# Density of La2WO6 (I-42m) versus biaxial strain in the (001) plane: search for a target value

The aim is to find the biaxial strain in the (001) plane at which the density of La2WO6 (I-42m) reaches 6.020 g/cm³, within 0.010 g/cm³. Calculations with CHGNet 0.3.0 in the chgnet package are used. Calculations are available only at -2, -1, 0, +1 and +2 %.

The run at −1 % comes first and gives 6.123 g/cm³.

Because stretching a crystal usually lowers its density, a value that is too high points to the next setting, +1 %. It gives 6.020 g/cm³.

This lies within the tolerance, and the search is complete.